# Search of crystals that contain arsenic for a target effective electron mass

This memo records a search among 11 crystals that contain arsenic for an effective electron mass of 0.320 mₑ within 0.020 mₑ, calculating one candidate at a time with AK13 in VASP. Structural relaxation was done separately, with r2SCAN, prior to these calculations. Known minimum direct gaps of the candidates, from earlier calculations, are as follows.

```
candidate	structure	minimum direct gap (eV)
MgSnAsP	I2_12_12_1	1.987
MgSiAsP	I2_12_12_1	2.551
AlGa2As2P	Imm2	2.310
NbRuAs	half-Heusler	1.756
Al7Sb2As2P3	R3m	1.555
ScAsO4	Cmmm	1.865
BaAs	P-6m2	1.391
In2AsP	I-42d	1.122
AlGa3InAs5	R3m	0.958
MgPbAsP	I2_12_12_1	0.909
B7Sb2As2P3	R3m	1.568
```

Guide for crystals that contain arsenic: a larger minimum direct gap mostly means a larger effective electron mass, according to earlier results.

Starting with ScAsO4, the calculated effective electron mass is 0.444 mₑ.

The last value is too high. Moving to a smaller minimum direct gap, the next candidate is BaAs, with 1.391 eV. It gives 0.313 mₑ.

This crystal satisfies the requirement, so no further candidates are checked. Total: two runs.